The aim is to find, among 13 crystals of space group R3, one with a formation energy of -1.247 eV/atom (tolerance 0.100 eV/atom). Each candidate is calculated in turn with PBEsol in GPAW 26.7.0. Each candidate's volume per atom, from earlier calculations:

| candidate | volume per atom (Å³) |
|---|---|
| AlGa2InO6 | 10.2 |
| ZnCdSi2Se6 | 21.6 |
| Li2WSnTe6 | 28.9 |
| ScAlGa2O6 | 10.0 |
| MnCo3Sn3Pb | 16.0 |
| HfZn2GeO6 | 10.5 |
| ScFe2RuO6 | 10.4 |
| LiCuBi2S6 | 21.1 |
| Co8Si7Ge | 10.8 |
| Ru4Ge3Sn | 14.8 |
| GePb6C5 | 20.0 |
| Na2HfMoO6 | 12.0 |
| MnRu3Ge4 | 13.8 |

For crystals of space group R3, earlier results mostly pair a larger volume per atom with a higher formation energy, and this guides the search. The search begins with MnRu3Ge4, at -0.278 eV/atom. Too high. Next is ScAlGa2O6, with the smaller volume per atom of 10.0 Å³, giving -2.606 eV/atom. By a straight line through the last two results, the target lies at a volume per atom of about 12.2 Å³. The closest remaining crystal, Na2HfMoO6 (12.0 Å³), gives -2.445 eV/atom. After three runs, the search stops without a find. Going by the results and the search rule, the volume per atom should be between 12.0 Å³ and 13.8 Å³, and none of the remaining candidates has a value in that range. The closest was MnRu3Ge4, with -0.278 eV/atom.